# Which of the crystals of space group P6_3/m has the wanted mean nearest-neighbour distance

The target is a mean nearest-neighbour distance of 1.827 Å, within 0.040 Å. There are 9 crystals of space group P6_3/m to choose from. Each is calculated in turn with LDA in CP2K 2026.2.

The table below gives the mean atomic mass of each candidate, which is already known.

```
candidate	mean atomic mass (u)
Sn3N4	58.88
Sn3P4	68.58
TlFe3Te3	107.82
LaH3O3	27.13
Si3N4	20.04
Si3Sb4	81.61
Cr3TlTe3	106.17
TlNi3Te3	109.04
Mn3TlTe3	107.43
```

We choose candidates using a trend in earlier results for crystals of space group P6_3/m. In these, the mean nearest-neighbour distance is mostly larger when the mean atomic mass is higher.

Si3Sb4 is the first candidate. It gives 2.601 Å. Since the value is too high, we move to a lower mean atomic mass. The candidate is LaH3O3 (27.13 u), which gives 1.196 Å. The last two results, on a straight line, put the target near 51.60 u in mean atomic mass. The nearest remaining candidate, Sn3N4 (58.88 u), gives 1.999 Å. The search is complete, and it found nothing. Following the search rule, the wanted crystal should have a mean atomic mass from 27.13 u to 58.88 u. Not one of the untried candidates lies in this span. Over three runs, the closest value was 1.999 Å, for Sn3N4.